We want the biaxial strain in the (001) plane at which BaSe (rock salt) has a mean nearest-neighbour distance of 3.3198 Å, to within 0.0010 Å. The runs use PBE in VASP 6.6.1. The available settings are 0, +0.8, +1.6 and +2.4 %. There are no runs at any other setting.

The first run is at 0 % and gives 3.3286 Å. We started at one end of the settings and landed too high. So the search continues on the only side left, with +1.6 %, giving 3.3104 Å.

Draw a straight line through the last two points: it hits the target near +0.77 %. We take +0.8 %, the closest setting, and get 3.3194 Å. That is within the tolerance, so the search stops here.